Identifying a crystal with a specified degree of spin polarisation near the Fermi level among crystals of space group R-3m

This section searches 8 crystals of space group R-3m for a degree of spin polarisation near the Fermi level of 17.67 %, with a tolerance of 2.00 %. The degree of spin polarisation near the Fermi level of each candidate is computed in turn with SIESTA at the PBEsol level. The geometries were taken from earlier relaxations with PBE. The table lists the mean atomic mass of the candidates, which is already available.

| candidate | mean atomic mass (u) |
|---|---|
| CoNiO2 | 37.4 |
| Mn2CdFe4Sn | 70.5 |
| Al4Co | 33.4 |
| Mn2CdFe4Pb | 81.6 |
| Mn2CdFe4Ge | 64.8 |
| TiMn2B6 | 24.7 |
| Co3Pd | 70.8 |
| FePd | 81.1 |

The choice was guided by earlier results for crystals of space group R-3m, in which a higher mean atomic mass mostly comes with a higher degree of spin polarisation near the Fermi level. The first candidate is Co3Pd, with a degree of spin polarisation near the Fermi level of 71.48 %. The result is too high, so a crystal with a lower mean atomic mass is chosen next: CoNiO2, with 37.4 u. It gives 98.35 %. The value for CoNiO2 is further from the target than expected from its mean atomic mass, which shows that mean atomic mass is not all that counts. Since the value is too high, the next candidate should have a lower mean atomic mass. TiMn2B6 (24.7 u) is chosen and gives 0.65 %. A straight line through the last two results puts the target at a mean atomic mass of about 26.9 u. Of the crystals left, Al4Co comes nearest, at 33.4 u, and gives 17.92 %. This crystal is therefore the one that was looked for.